## Selecting a crystal from crystals of space group Pm by its mean nearest-neighbour distance

Which of 12 crystals of space group Pm has a mean nearest-neighbour distance of 1.9977 Å, to within 0.0300 Å? To answer this, the mean nearest-neighbour distance is calculated candidate by candidate with PET-OMAD-S, using UPET.

To guide the search, we use the mean atomic mass, which is known for each candidate and is shown below.

| candidate | mean atomic mass (u) |
|---|---|
| Si3Ge2SnN8 | 32.9 |
| Ga4AsPN2 | 51.6 |
| KAuH2S2 | 50.4 |
| Zr2TiPdSi4 | 56.1 |
| Al10Sb3As2P5 | 47.0 |
| Ni3PdSn4 | 94.7 |
| Hf2TiIrSi4 | 88.7 |
| Ga3In2Sb3N8 | 57.3 |
| ZrTi3O8 | 30.2 |
| AgAu3Hg4Te4I4 | 157.4 |
| Cd4Te3S | 108.1 |
| Al3In3Sb5As | 92.4 |

Since earlier results for crystals of space group Pm show a larger mean nearest-neighbour distance mostly accompanying a higher mean atomic mass, this relation serves as a guide in the search. As the first candidate we take Cd4Te3S. Its mean nearest-neighbour distance comes out at 2.6679 Å. To bring the value down toward the target, a crystal with a lower mean atomic mass is chosen next: Si3Ge2SnN8, at 32.9 u, which gives 1.7880 Å. By a straight line through the last two results, the target lies near a mean atomic mass of 50.8 u. KAuH2S2 comes closest among the rest (50.4 u) and gives 1.7944 Å. To raise the value toward the target, a crystal with a higher mean atomic mass is chosen next: Ga3In2Sb3N8, at 57.3 u, which gives 2.0042 Å. The calculation for Ga3In2Sb3N8 gives 2.0042 Å, which is within the tolerance, so the search is complete after four runs.